Finding the biaxial strain in the (110) plane at which YBi2ClO4 (P4/mmm) reaches the wanted mean nearest-neighbour distance

My goal was a mean nearest-neighbour distance of 2.3856 Å for YBi2ClO4 (P4/mmm), within 0.0008 Å, by adjusting the biaxial strain in the (110) plane. I did the calculations in VASP at the PBEsol level. Runs are possible only at 0, +0.75, +1.5 and +2.25 %.

Starting at +1.5 %, I got a value of 2.3910 Å.

The value so far was too high. Since stretching a crystal usually moves its atoms apart, I knew which side to go to, and the next run at +0.75 % gave 2.3858 Å. That falls within the tolerance, so I did not need further runs. It took two runs in all.